Here we search 10 crystals of space group Amm2 that contain antimony for a bulk modulus of 44 GPa. The tolerance is 1 GPa. We calculate one candidate after the other with PBEsol in VASP.

From earlier calculations, each candidate has a known mean nearest-neighbour distance. The table collects them.

```
candidate	mean nearest-neighbour distance (Å)
Al4SbAs3	2.49
Al2In2SbAs2P	2.50
AlGaIn2Sb3As	2.63
Al2Ga2Sb3P	2.52
GaIn3Sb4	2.74
Al3GaSb3As	2.57
Ga4SbAs3	2.47
SnPbSb2Cl2O4	2.38
In4SbAs3	2.66
GaIn3SbP3	2.49
```

Earlier results give us a rule of thumb for crystals of space group Amm2 that contain antimony. When the mean nearest-neighbour distance is larger, the bulk modulus is mostly lower. This guides which candidate we try.

1. We begin with Al2In2SbAs2P and get 61 GPa.
2. Too high. The next candidate should have a larger mean nearest-neighbour distance. We choose In4SbAs3, whose mean nearest-neighbour distance is 2.66 Å, and get 51 GPa.
3. This is too high, so we go to a crystal with a larger mean nearest-neighbour distance. That is GaIn3Sb4, with 2.74 Å. Its result is 44 GPa.

That is close enough to 44 GPa. This crystal is the one we wanted.